Calculations with SevenNet-l3i5 in SevenNet 0.13.0 are used to find the strain along [110] under uniaxial stress at which Co3PdPt2 (P4/mmm) attains a transverse strain of 0.663 %, to within 0.060 %. Calculations are available only at the settings -1.6, -0.8, +0.8 and +1.6 %.

The search begins at +0.8 %, where the result is -0.307 %. It is known that a crystal that is stretched in one direction usually shrinks across it. As the result so far is too low, the search moves to -1.6 %, where the value is 0.645 %. The target of 0.663 % is thereby met within the tolerance, and the search ends after two runs.